We look for the share of In replaced by Bi that brings the lattice parameter a of GaIn3O6 (R3) to 5.76 Å, to within 0.02 Å, with PBE calculations run in VASP. Only 0, 33.3, 66.7 and 100 % are available as settings for the runs.

Starting point: 100 %, giving 5.91 Å. The first run used an end setting of the range and its result was too high, so only settings on one side remain. The next is 33.3 %, which gives 5.58 Å. A straight line through the last two results points to roughly 70 %. We take 66.7 %, the nearest setting available, and get 5.76 Å. That meets the target 5.76 Å within the tolerance. Search complete after three runs.